The question is at which strain along [0001] under uniaxial stress the transverse strain of ZnO (wurtzite) reaches 0.34 %, within 0.07 %. I answered it with Tersoff calculations in LAMMPS 22 Jul 2025. For this one, runs can be done at -2, -1, +1 and +2 % and nowhere in between.

The first run, at +2 %, gives -0.65 %.

At this point the result is too low. The physics helps here: a crystal that is stretched in one direction usually shrinks across it. So -1 % is the sensible next step, and it returns 0.33 %. That is within the tolerance, so the search stops here.